Biaxial strain in the (001) plane required for a target in-plane stress of TiTaNbC3 (I4mm)

At which biaxial strain in the (001) plane does the in-plane stress of TiTaNbC3 (I4mm) reach -2.889 GPa, within 0.700 GPa? Calculations with CHGNet 0.3.0 in the chgnet package answer this. Settings other than -1.6, -0.8, +0.8 and +1.6 % are not available.

The search begins at +0.8 %, giving 3.322 GPa. Because more stretching needs more tensile stress, a value that is too high calls for a move to -0.8 %. That setting gives -3.123 GPa. The target -2.889 GPa is met within the tolerance, which ends the search after two runs. Exactly -2.889 GPa lies at about -0.742 %, by interpolation between runs.